This search looks for the share of Ge replaced by Si that brings the Debye temperature of Ge (diamond) to 592 K within 10 K. All runs use r2SCAN in the unnamed plane-wave code. Runs are possible at 0, 37.5, 50, 87.5 and 100 % only, so the answer has to be one of these settings.

At 37.5 %, the first run yields 447 K. Since the value is below the target and a single run gives no direction, a second run follows at 0 %, giving 374 K. The last step went the wrong way, so the next run is at 87.5 %, on the other side. It gives 597 K. That result lies close enough to 592 K, so no further run is needed.